Tuning the volume per atom of AlGa4N5 (I-4m2) by biaxial strain in the (100) plane

At which biaxial strain in the (100) plane does the volume per atom of AlGa4N5 (I-4m2) equal 11.36 Å³, within 0.02 Å³? PBEsol calculations in SIESTA 5.4.2 are used to answer this. Runs are available at -1.5, -0.75, 0, +0.75 and +1.5 % and at no intermediate or further settings.

The first run, at 0 %, gives 11.31 Å³.

The result so far is too low. Since stretching a crystal usually gives it more volume, the next run used +0.75 %, which gave 11.43 Å³. The target of 11.36 Å³ lies between the results for 0 % and +0.75 %, which are neighbouring settings, but neither result is within the tolerance. The closest is 0 %, with 11.31 Å³. A straight line between the two results reaches the target at about +0.31 %.